**Searching over the strain along [010] under uniaxial stress for a wanted band gap in HfS3 (P2_1/m)**

The target for HfS3 (P2_1/m) is a band gap of 1.990 eV, within 0.006 eV. The setting to find is the strain along [010] under uniaxial stress, and HSE06+D3 calculations in VASP are used for it. The choice is limited to -0.5, 0, +0.5 and +1 %. Settings in between can't be run.

The first run, at 0 %, gives 1.928 eV. The value is below the target. To see which way the setting acts, we try -0.5 % and get 1.879 eV. The last two runs, joined by a straight line, point to about +0.63 %. So the next run is at +0.5 %, the nearest setting available, and it gives 1.960 eV. A straight line through the last two runs reaches the target at about +0.87 %. The nearest available setting is +1 %, which gives 1.993 eV. Close enough to the target of 1.990 eV. The search ends after four runs.